# On finding a specified volume per atom among crystals with the zinc-blende structure

Calculations with PBEsol in VASP 6.6.1 are used to find, among 12 crystals with the zinc-blende structure, one with a volume per atom of 11.51 Å³ within 0.90 Å³. Each calculation treats a single candidate.

The mean atomic mass of each candidate is already known and is listed in the following table.

| candidate | mean atomic mass (u) |
|---|---|
| MnAs | 65 |
| BeSe | 44 |
| KBr | 60 |
| MgTe | 76 |
| MgO | 20 |
| LiF | 13 |
| YbO | 95 |
| MgS | 28 |
| MgSe | 52 |
| BiS | 121 |
| TiO | 32 |
| WTe | 156 |

Earlier results for crystals with the zinc-blende structure show that those with a higher mean atomic mass mostly have a larger volume per atom. This guides the choice of the next candidate.

The first candidate is WTe, whose volume per atom comes out as 27.43 Å³. The value lies above the target. Choosing a lower mean atomic mass, the next candidate is YbO at 95 u, giving 16.96 Å³. Joining the two most recent results by a straight line indicates a mean atomic mass of about 63 u. Among those left, MnAs (65 u) lies nearest and gives 20.92 Å³. Against the expected tendency, MnAs lies further from the target than the previous candidate. The mean atomic mass is thus not the only factor, and the search goes on. Since the value is too high, the search moves to a lower mean atomic mass and takes TiO (32 u), which yields 12.04 Å³. The crystal sought has thereby been found, after four runs in total.